Aim: find the biaxial strain in the (001) plane at which CoNi2RuSi8 (Cmmm) has a volume per atom of 13.84 Å³, within 0.01 Å³. Method: PBE, run in VASP 6.6.1. Runs are possible only at 0, +0.75, +1.5 and +2.25 %.

The search begins at 0 %, which gives 13.65 Å³.

The value so far is too low. Since stretching a crystal usually gives it more volume, the next setting is +1.5 %, on the side this points to. It gives 13.84 Å³.

The result is within the tolerance. The search is complete after two runs.